Our task concerns Ni3PdSi2Ge2 (Pm). We look for the biaxial strain in the (010) plane at which its mean nearest-neighbour distance is 2.347 Å, within 0.001 Å. The calculations use MACE-MPA-0 and run in MACE. Only the following settings can be chosen for a run: -1.5, -0.75, 0, +0.75 and +1.5 %.

The first run is at 0 %. It gives 2.349 Å. The current value is too high. Here the physics helps, since stretching a crystal usually moves its atoms apart. The next setting is therefore -0.75 %. It gives 2.347 Å. This value lies within the tolerance. The search ends after two runs.